The question is which shear strain between [001] and [110] gives BaTiO3 (cubic perovskite) a minimum direct gap of 1.848 eV, with a tolerance of 0.009 eV. PBE calculations in CP2K 2026.2 settle it. The choice is limited to 0, +1.2, +2.4 and +3.6 %, since calculations are possible at these settings and at no others.

A first run at +3.6 % yields 1.671 eV. The first run used the setting at one end of the range, and its result was too low. Only settings on one side remain, so the next run used +1.2 %, which gave 1.788 eV.

Drawing a straight line through the last two results puts the target near 0.0 %. The run at 0 %, the nearest setting, gives 1.843 eV. That result is within the tolerance, and the search stops after three runs.

Each run mentioned above appears in the table below, listed in the order it was made.

```
strain (%)	minimum direct gap (eV)
3.6	1.671
1.2	1.788
0	1.843
```